We have 10 crystals with the cubic perovskite structure and want one with a lattice parameter a of 4.8401 Å, give or take 0.0500 Å. The lattice parameter a is obtained from LDA calculations in Quantum ESPRESSO, for one candidate after another.

For each candidate the mean atomic mass is known in advance, as shown in the following table.

<table>
<tr><th>candidate</th><th>mean atomic mass (u)</th></tr>
<tr><td>KNbSe3</td><td>74</td></tr>
<tr><td>BaZrO3</td><td>55</td></tr>
<tr><td>CsPbBr3</td><td>116</td></tr>
<tr><td>CsSrH3</td><td>45</td></tr>
<tr><td>RbAgF3</td><td>50</td></tr>
<tr><td>TiSnO3</td><td>43</td></tr>
<tr><td>HfPbS3</td><td>96</td></tr>
<tr><td>SnPbO3</td><td>75</td></tr>
<tr><td>LiPbH3</td><td>43</td></tr>
<tr><td>SrZrO3</td><td>45</td></tr>
</table>

For crystals with the cubic perovskite structure, previous results suggest that the lattice parameter a is mostly larger where the mean atomic mass is higher. The choice is guided by this. We calculate SrZrO3 first and obtain 4.0971 Å. The value is below the target, so we turn to a crystal with a higher mean atomic mass. For SnPbO3, at 75 u, the result is 4.0372 Å. This is a step in the wrong direction: SnPbO3 departs from the target despite the rule of thumb. So the mean atomic mass does not decide everything, and we carry on. To bring the value up, we pick CsPbBr3, whose mean atomic mass of 116 u is higher. This yields 5.7754 Å. From a straight line through the last two results, the target should lie at a mean atomic mass of about 94 u. Among the remaining crystals, HfPbS3 is closest with 96 u. Its result is 4.8615 Å. That matches 4.8401 Å within the tolerance, so this crystal is the one sought, found after four runs.